## Finding a crystal with a given maximum zone-centre phonon frequency without LO shift among crystals of space group Cm

The target is a maximum zone-centre phonon frequency without LO shift of 1083.64 cm⁻¹, within 30.00 cm⁻¹. The candidates are 15 crystals of space group Cm. Each is calculated in turn with PBEsol in Quantum ESPRESSO. The volumes per atom below are taken from earlier calculations, one per candidate.

\begin{tabular}{lr}
\hline
candidate & volume per atom (Å³) \\
\hline
GeSnS2 & 21.47 \\
Zn3CdO4 & 12.79 \\
MgZnO2 & 11.83 \\
KPH2SO3 & 14.10 \\
Ge2TeS & 22.78 \\
AlGa2AsP2 & 21.03 \\
Sc2AlInN4 & 10.82 \\
B4PN3 & 7.27 \\
Ga2SbAs2P & 23.72 \\
Zn2CdHgTe4 & 31.11 \\
MgZn2CdTe4 & 30.78 \\
YSc2AlN4 & 11.40 \\
In2Se2S & 27.49 \\
Y2HfGeO7 & 14.96 \\
Zn3CdSe4 & 23.74 \\
\hline
\end{tabular}

Earlier results for crystals of space group Cm show a pattern. Those with a larger volume per atom mostly have a lower maximum zone-centre phonon frequency without LO shift. This guides the choice.

The search begins with Ga2SbAs2P. It gives 348.18 cm⁻¹. The value falls short of the target. We pick a smaller volume per atom. Zn3CdO4 has 12.79 Å³ and yields 533.15 cm⁻¹. The result lies below the target. So we move to a smaller volume per atom. B4PN3, with 7.27 Å³, gives 1080.37 cm⁻¹. That is the crystal we wanted. The search took three runs.